The question was which of these 11 crystals of space group P3m1 that contain sulfur reaches a density of states near the Fermi level of 0.761 states/eV per atom, give or take 0.020 states/eV per atom. I worked through them one by one with optB88-vdW in SIESTA. Here are the candidates with their mean atomic mass, which I had beforehand:

\begin{tabular}{lr}
\hline
candidate & mean atomic mass (u) \\
\hline
TaMoTe2S2 & 99.4 \\
VCrSe2S2 & 54.2 \\
Zr2Te2SeS & 91.4 \\
NaCoCuS2 & 41.9 \\
Hf2Te2SeS & 120.5 \\
TaCrSe2S2 & 75.8 \\
Hf2TeS3 & 96.8 \\
NaNiCuS2 & 41.9 \\
NbCrSe2S2 & 61.2 \\
HfMoTe2S2 & 99.0 \\
Zr2TeS3 & 67.7 \\
\hline
\end{tabular}

Earlier results for crystals of space group P3m1 that contain sulfur show that those with a higher mean atomic mass mostly have a lower density of states near the Fermi level, so I used that to guide my choice.

For Hf2TeS3, my first calculation, I got 0.178 states/eV per atom.

That was too low. I tried NaCoCuS2 next, with a mean atomic mass of 41.9 u, which is lower, and found 0.760 states/eV per atom.

That makes this the crystal I was after, matching 0.761 states/eV per atom closely enough.